Runs with PET-OMAD-S in UPET 0.3.1 are used to pin down the share of Na replaced by Mg at which the heat capacity at 300 K of Na (hcp) equals 25.62 J/(K·mol of atoms), to within 0.04 J/(K·mol of atoms). Only 0, 16.7, 83.3 and 100 % are on offer as run settings.

At 0 % the calculation returns 25.72 J/(K·mol of atoms). As the opening run used the end-most setting and the result was too high, the search can only go one way from here. 16.7 % gave 25.62 J/(K·mol of atoms). This meets the target of 25.62 J/(K·mol of atoms) to within the tolerance, and the search ends.